Calculations with optB88-vdW in CP2K were used to determine the share of Ga replaced by Al for which GaP (zinc blende) reaches a lattice parameter a of 5.501 Å, within 0.001 Å. Calculations are available only at 0, 25, 50, 75 and 100 %, so the answer is limited to these settings.

The first run, at 75 %, gives 5.506 Å.

As the result is too high and the direction is not yet known, a second run at 50 % followed, giving 5.513 Å.

A straight line through the last two runs reaches the target at about 93 %. The nearest available setting is 100 %, which gives 5.501 Å.

This lies within the tolerance around the target of 5.501 Å, so the search ends after three runs.